A crystal with a work function of 5.35 eV, within 0.07 eV, was searched for among 14 sheets that contain rhenium. To this end, the work function was computed with VASP 6.6.1, using PBE, for one candidate at a time. The following table lists the candidates together with their mean nearest-neighbour distance, taken from earlier calculations.

```
candidate     mean nearest-neighbour distance (Å)
ReWMoS6                                    2.4060
ReSnSe2S2                                  2.4785
ReWSn2S8                                   2.4413
Nb2ReMoS8                                  2.4152
V2ReMoS8                                   2.3613
TiReS4                                     2.3937
ReMoSe2S2                                  2.4378
ReWTe4                                     2.7106
Ta4ReS10                                   2.4477
ReSnS4                                     2.4355
CrReO6                                     1.7665
ZrReSe4                                    2.5684
ReTeSe                                     2.5911
Ti2ReSn2Se10                               2.5813
```

For sheets that contain rhenium, earlier results indicate that the work function is mostly smaller when the mean nearest-neighbour distance is larger. This relation was applied in selecting the candidates.

The first candidate was Ta4ReS10, for which a work function of 5.69 eV was obtained.

The value being above the target, the next candidate was ZrReSe4, which has a larger mean nearest-neighbour distance (2.5684 Å). It gave 5.34 eV.

This crystal is therefore the one that was sought, and the search was ended.